## Matching a target maximum zone-centre phonon frequency without LO shift within a set of crystals that contain germanium

We search 10 crystals that contain germanium for one with a maximum zone-centre phonon frequency without LO shift of 387 cm⁻¹ within 8 cm⁻¹, calculating maximum zone-centre phonon frequency without LO shift with rev-vdW-DF2 in CP2K for one candidate at a time.

Prior values of mean atomic mass for every candidate are given in the table below.

| candidate | structure | mean atomic mass (u) |
|---|---|---|
| BaGe2 | CdI2 type | 94.2 |
| Ge2Sb2Te5 | P-3m1 | 114.1 |
| PtGe2 | fluorite | 113.4 |
| TaGe2 | I4/mmm | 108.7 |
| GePbP2 | I-42d | 85.4 |
| GeSeS | C2/m | 61.2 |
| GaGe2SbTe5 | R3m | 108.3 |
| SiGe3 | P3m1 | 61.5 |
| SiGe3 | C2/m | 61.5 |
| GePbAs2 | R3m | 107.4 |

Previous results for crystals that contain germanium establish a tendency for the maximum zone-centre phonon frequency without LO shift to be lower where the mean atomic mass is higher. The search makes use of this.

1. The first candidate, PtGe2, gives a maximum zone-centre phonon frequency without LO shift of 164 cm⁻¹.
2. The last value lies below the target. Moving to a lower mean atomic mass, SiGe3 (P3m1) (61.5 u) is calculated, and 382 cm⁻¹ is obtained.

This crystal is therefore identified as the one sought, and no further candidates are examined.